## Biaxial strain in the (100) plane needed for a chosen in-plane stress in ZnCd2Se2S (Cm)

At what biaxial strain in the (100) plane does the in-plane stress of ZnCd2Se2S (Cm) reach 0.8 GPa, within 0.2 GPa? Calculations with r2SCAN in VASP were used to find out. Bear in mind that we can only look at -2, -1, +1 and +2 %, since those are the settings for which runs can be done here.

Starting from +2 %, the first result is 1.5 GPa. The value so far is too high. Since more stretching needs more tensile stress, the next setting to try is -1 %, which gives -0.8 GPa. A straight-line estimate through the last two runs lands at about +1.1 %. Since +1 % is the nearest available setting, that was run next, giving 0.8 GPa. That is close enough to the target of 0.8 GPa, and the search ends.